At which share of Mg replaced by Ca does the longitudinal speed of sound of MgSe (rock salt) reach 5.278 km/s, within 0.020 km/s? I answer this with PBEsol calculations in VASP. Keep in mind that the calculations cover just 0, 25, 50, 75 and 100 %. Values in between were not computed.

The first calculation is at 75 %. It gives 5.077 km/s. This is too low, and one run does not tell me which way to go. So I make a second run at 50 %, which gives 5.158 km/s. The direction is right but the step was not large enough. I continue to 25 % and obtain 5.274 km/s. This is within the tolerance of the target, so I stop here after three runs.

For reference, I collect every run from the steps above in the following table, in the order in which they were made.

```
share replaced (%)  longitudinal speed of sound (km/s)
75                                               5.077
50                                               5.158
25                                               5.274
```